The aim here is to find the biaxial strain in the (111) plane that gives MnCo (CsCl type) an in-plane stress of 5.98 GPa, within 1.00 GPa. I ran the calculations with SCAN in VASP 6.6.1. The settings are limited to -3, -1.5, +1.5 and +3 %, so any run has to use one of them.

At +3 %, the first run gave 11.71 GPa. At this point the result was too high. It is known that more stretching needs more tensile stress, and that told me which side to search on. The next setting was +1.5 %, with a result of 6.31 GPa. The value of 6.31 GPa at +1.5 % is close enough to 5.98 GPa. In total I needed two runs.